Selection from single layers that contain oxygen on the basis of ionisation energy

Which of 9 single layers that contain oxygen has an ionisation energy of 5.940 eV, within 0.050 eV? Candidates are calculated one by one, using PBE in the unnamed plane-wave code.

Values of mean nearest-neighbour distance from earlier calculations are available for all candidates and are given here.

<table>
<tr><th>candidate</th><th>mean nearest-neighbour distance (Å)</th></tr>
<tr><td>MgSn2O3</td><td>2.12</td></tr>
<tr><td>V2O5</td><td>1.70</td></tr>
<tr><td>La2Se2O</td><td>2.66</td></tr>
<tr><td>Bi4Te3O3</td><td>2.57</td></tr>
<tr><td>ZnGe2O3</td><td>2.05</td></tr>
<tr><td>Bi2Te2O</td><td>2.75</td></tr>
<tr><td>Bi2Se2O</td><td>2.61</td></tr>
<tr><td>Au2SO4</td><td>1.66</td></tr>
<tr><td>PbSeO3</td><td>1.85</td></tr>
</table>

For single layers that contain oxygen, previous results indicate that the ionisation energy is mostly lower where the mean nearest-neighbour distance is larger. The choice of the next candidate follows this trend.

First candidate: Bi2Se2O, giving an ionisation energy of 5.300 eV.

Next comes Bi4Te3O3, chosen for its smaller mean nearest-neighbour distance of 2.57 Å because the last result was too low, and it yields 5.152 eV.

Bi4Te3O3 departs from the rule of thumb, its result lying further from the target, so the mean nearest-neighbour distance alone is an imperfect guide. Next comes ZnGe2O3, chosen for its smaller mean nearest-neighbour distance of 2.05 Å because the last result was too low, and it yields 4.830 eV.

Contrary to the rule of thumb, ZnGe2O3 took the value further from the target, which shows that more than the mean nearest-neighbour distance is involved. Next comes Au2SO4, chosen for its smaller mean nearest-neighbour distance of 1.66 Å because the last result was too low, and it yields 5.916 eV.

This crystal fits the target, and the search stops here.